The aim is to identify, among 12 crystals of three elements, one with a minimum direct gap of 1.07 eV (within 0.06 eV), calculating candidates one after another with LDA in GPAW. Prior to computing the properties, each structure was relaxed with r2SCAN+rVV10. Already available for all candidates is the mean atomic mass, as listed here.

```
candidate	structure	mean atomic mass (u)
GaBN2	P-62m	27.14
GeSnSe2	Pmn2_1	87.32
SiHCl2	P2_1/c	25.00
Mo2Te3S	Cm	101.13
MgPbS2	P3m1	73.91
SnPBr	P3m1	76.53
WMo3Te8	Pmm2	124.37
IrTe6I3	R-3c	133.85
W2Te3S	Cm	130.42
HgPbS2	P3m1	117.98
PtSnSe4	C2/m	104.95
GeSiC2	R3m	31.18
```

Since, for crystals of three elements, a higher mean atomic mass has mostly been found together with a smaller minimum direct gap, this trend served as a guide for the choice.

1. For GeSiC2, the first candidate, the result is 1.25 eV.
2. Too high. A crystal with a higher mean atomic mass is chosen, MgPbS2 (73.91 u), and gives 1.48 eV.
3. With MgPbS2, the result departs from the target instead of approaching it, so the mean atomic mass cannot be the only factor. As the value is above the target, GeSnSe2 is chosen next for its higher mean atomic mass of 87.32 u, and it gives 0.91 eV.
4. Joining the last two results by a straight line gives an estimated mean atomic mass of about 83.56 u, and SnPBr, with 76.53 u, is the closest candidate left. Its result is 1.03 eV.

Because this result lies within the tolerance, this crystal is the one sought, identified after four runs.